Finding the strain along [110] under uniaxial stress that gives ZrHfO4 (P-4m2) the wanted band gap

This search looks for the strain along [110] under uniaxial stress that brings the band gap of ZrHfO4 (P-4m2) to 6.028 eV, within 0.030 eV, using HSE06@PBE in GPAW 26.7.0. Relaxation was done separately, with PBE, ahead of these calculations. We can run at 0, +1, +2 and +3 %, nothing in between.

First run at +2 % gives 6.080 eV. The value is above the target. A single run says nothing about direction, so 0 % is tried as well and gives 6.273 eV.

Following a straight line through the last two runs, about +2.5 % should hit the target. At +3 %, the nearest setting available, the result is 5.951 eV. The target of 6.028 eV is bracketed by +2 % and +3 %, adjacent settings whose results both fall outside the tolerance. The nearer one is +2 % (6.080 eV). By straight-line interpolation the target would be reached at about +2.4 %.